This entry records a search for the biaxial strain in the (0001) plane at which Ba2LaTaO6 (R-3) has a density of 7.193 g/cm³, to within 0.007 g/cm³. All runs use r2SCAN in the unnamed code. It should be recorded that runs were possible at -3, -2, -1 and 0 % and at no other settings.

Starting at -3 %, the calculation yielded 7.222 g/cm³. Since the value so far is too high and stretching a crystal usually lowers its density, the search continued with -2 %. This run gave 7.192 g/cm³.

The run at -2 % gives 7.192 g/cm³, which satisfies the target. This concludes the search, which required two runs. Exactly 7.193 g/cm³ would correspond to approximately -2.03 %, by interpolation between the runs.